Calculations with PET-OMAD-S in UPET are used to answer one question: at which share of Se replaced by Te does SnPbSeS (P4/mmm) reach a lattice parameter a of 4.32 Å, within 0.01 Å? Not every setting can be computed. The runs are limited to 0, 25, 50, 75 and 100 %.

The first run, at 25 %, gives 4.22 Å. The result is too low, but one point alone does not show the direction. A second run at 50 % gives 4.25 Å. Still short of the target, we push on in the same direction. At 75 % the value is 4.28 Å. We moved in the right direction, but not far enough. So we continue to 100 %, which gives 4.31 Å. We are now within the tolerance, and the search is complete.